**Finding the biaxial strain in the (100) plane that gives NbAs (I4_1md) a chosen strain normal to the plane**

The task is to find the biaxial strain in the (100) plane at which NbAs (I4_1md) has a strain normal to the plane of -3.0 %, within 0.3 %. The calculations are carried out with PET-OMat-S in UPET 0.3.1. Calculations are possible at -3, -1.5, +1.5 and +3 %, but not at any setting in between.

At -3 %, the first calculation gives 3.0 %. The current value is too high, and a crystal that is stretched in a plane usually gets thinner across it. This points towards +1.5 %, where the result is -1.5 %. A straight line through the last two runs reaches the target at about +3.0 %. The nearest available setting is +3 %, which gives -2.9 %. That is within the tolerance, so the search finishes after three runs.